**Finding the share of V replaced by Ti at which VO2 (P4_2/mnm) reaches a target density**

We want a density of 4.616 g/cm³ for VO2 (P4_2/mnm), within 0.020 g/cm³. The setting to change is the share of V replaced by Ti. All runs are PBEsol calculations in VASP. Only a fixed set of settings can be used. These are 0, 25, 50, 75 and 100 %.

Our first calculation is at 0 %. It yields 4.763 g/cm³. The first run used the setting at one end of the range, and its result was too high. Only settings on one side remain. The next run uses 50 % and gives 4.488 g/cm³.

By a straight line through the last two runs, the target lies near 27 %. The nearest setting is 25 %. It yields 4.627 g/cm³. That is within the tolerance, so the search stops here.

The table below lists all runs in the order they were made.

| share replaced (%) | density (g/cm³) |
|---|---|
| 0 | 4.763 |
| 50 | 4.488 |
| 25 | 4.627 |